Using LAMMPS 22 Jul 2025 with rigid-ion Morse, we change the pressure for Mg2ZnO3 (Pmmm) until its change in volume per atom lies within 0.1 % of −0.8 %. Calculations are limited to the settings 1.5, 3, 4.5 and 6 GPa.

A first calculation at 3 GPa yields −1.6 %. Too low. With a single point the direction is unknown, so we try 4.5 GPa, which gives −2.4 %. A straight line through the last two runs reaches the target near 1.5 GPa. The nearest available setting is 1.5 GPa, which gives −0.8 %. The result is close enough to −0.8 %, and the search ends here.